I tried to determine the biaxial strain in the (001) plane at which ZrGeO4 (I4_1/a) reaches a density of 6.112 g/cm³, allowing a deviation of 0.010 g/cm³. All runs were done with rigid-ion Morse in LAMMPS. The settings available to me were -1.5, -0.75, 0, +0.75 and +1.5 %, and no others.

The first calculation was at 0 %, and the result was 5.985 g/cm³. The value so far was too low. Since stretching a crystal usually lowers its density, I moved to -0.75 %, which gave 6.046 g/cm³. A linear estimate from the last two runs put the target at about -1.56 %. I could not use that value exactly, so I ran -1.5 % instead and obtained 6.106 g/cm³. Because this result is within the tolerance of the target, I did not need any further runs.